Finding the pressure that gives MgZn2O3 (P3m1) the lattice parameter c we want

Our goal here is a lattice parameter c of 7.813 Å for MgZn2O3 (P3m1), within 0.010 Å. We vary the pressure and calculate each setting with rigid-ion Morse in LAMMPS 22 Jul 2025. We can only run calculations at 0, 4, 8, 12 and 16 GPa, so those are the settings we have to work with.

At 0 GPa, our first calculation gives 7.889 Å. Right now we are too high. Here the physics helps: pressure usually shortens the lattice parameters. That points us to 4 GPa, which gives 7.820 Å. We are within the tolerance now, so we can stop. In total it takes two runs.